**Pressure needed for a given lattice parameter c in Hf3Ti5Si8 (Pmm2)**

Target: a lattice parameter c of 8.07 Å ± 0.05 Å for Hf3Ti5Si8 (Pmm2). Setting varied: pressure. Method: PBEsol, run in GPAW 26.7.0. The accessible settings are limited to 0, 5, 10 and 20 GPa.

Starting at 10 GPa, the result is 8.28 Å. The result so far is too high. As pressure usually shortens the lattice parameters, the search moves to 20 GPa, which yields 8.04 Å.

This matches the target of 8.07 Å within the tolerance, so the search ends after two runs. For exactly 8.07 Å, interpolation between runs gives about 18.75 GPa.